Pressure and the change in volume per atom of H2C5S2BrN2 (P2_1/c)

The task is to find the pressure at which the change in volume per atom of H2C5S2BrN2 (P2_1/c) reaches -14.58 %, within 0.40 %. rVV10 calculations in VASP provide the answer. We can run calculations only at 1, 2, 3 and 4 GPa.

The first run, at 1 GPa, gives -5.58 %. The search opens at the extreme end of the range, and the result there is too high. That leaves settings on one side only. We run 3 GPa next and obtain -12.13 %.

A straight line through the last two runs reaches the target at about 3.7 GPa. The nearest available setting is 4 GPa, which gives -14.49 %. That meets the target of -14.58 % within the tolerance, and the search stops.